**Matching a target Drude plasma energy within elemental crystals**

Which of these 12 elemental crystals reaches a Drude plasma energy of 9.1 eV (within 0.2 eV)? We check one candidate after another with WC calculations in SIESTA. Earlier calculations give the volume per atom for each candidate:

```
candidate  structure  volume per atom (Å³)
Li               fcc                19.956
Li               bcc                20.097
Na               bcc                36.433
Hf               fcc                21.538
Zr               fcc                22.410
Ag               fcc                16.873
Ti               fcc                16.740
Ag               hcp                16.899
Mo               bcc                15.506
Cd               hcp                20.516
Al               hcp                16.277
Al               fcc                16.111
```

To choose among the candidates, we lean on earlier results for elemental crystals. In those, a larger volume per atom mostly came with a lower Drude plasma energy.

Starting with Al (hcp), we get 12.7 eV. The result is above the target, so we move to a larger volume per atom and try Zr, at 22.410 Å³. It gives 6.9 eV. A straight line through the last two results puts the target at a volume per atom of about 20.084 Å³. Of the candidates left, Li (bcc) comes nearest (20.097 Å³), and it gives 6.8 eV. For Li (bcc), the value went the wrong way despite the rule of thumb. Clearly the volume per atom does not tell the whole story, but we keep going. Since that falls short, we go for a smaller volume per atom. Ag (fcc), with a volume per atom of 16.873 Å³, gives 9.3 eV. So this crystal matches within the tolerance, and the search stops here.